**A target bulk modulus among crystals that contain arsenic**

Among 13 crystals that contain arsenic, one with a bulk modulus of 74.44 GPa is sought, within 2.00 GPa. The candidates are calculated one by one with MACE-MPA-0 in MACE 0.3.16. Each candidate has a known volume per atom from previous calculations. The table shows these values.

| candidate | structure | volume per atom (Å³) |
|---|---|---|
| InBiSbAs | R3m | 28.305 |
| BaNi2AsP | P4mm | 19.339 |
| Al2B3As5 | C2 | 17.331 |
| Al2InBAs4 | Cm | 22.642 |
| InAs | wurtzite | 29.736 |
| ScNiAs | half-Heusler | 16.426 |
| ScAlAs2 | I4_1/amd | 19.814 |
| Ga3In4As5P2 | R3m | 26.406 |
| Al3SbAsP | Imm2 | 24.224 |
| AsTe | rock salt | 25.855 |
| CaCdAsBr | P-6m2 | 31.167 |
| Ga2In4Sb2AsP3 | Cm | 27.886 |
| BaBe2As2 | I4/mmm | 20.382 |

Earlier results for crystals that contain arsenic show a trend. Those with a larger volume per atom mostly have a lower bulk modulus. This trend guides the choice of candidates.

For Ga2In4Sb2AsP3, the first candidate, the bulk modulus is 54.67 GPa.

This is too low. So a crystal with a smaller volume per atom is next: Al3SbAsP, with 24.224 Å³. It gives 73.56 GPa.

The search is complete after two runs. This crystal meets the target.